Target: an electronic permittivity of 2.7, within 0.1, for one of 10 crystals of the CsCl type. Calculations are done one at a time with PBE in Quantum ESPRESSO. Each candidate already has a calculated band gap. These are:

```
candidate  band gap (eV)
CsBr                 4.3
NaCl                 4.0
RbI                  3.3
KI                   3.3
CsCl                 5.0
CsH                  2.6
RbF                  5.9
AgCl                 0.6
CsAu                 1.1
CsI                  3.7
```

Among crystals of the CsCl type, a larger band gap mostly goes with a lower electronic permittivity, according to earlier results. The choice follows this.

First candidate: KI, with an electronic permittivity of 3.2. Since the value is too high, a crystal with a larger band gap is chosen next. This is NaCl, with 4.0 eV, and it gives 2.7. Match found. The search ends with this crystal.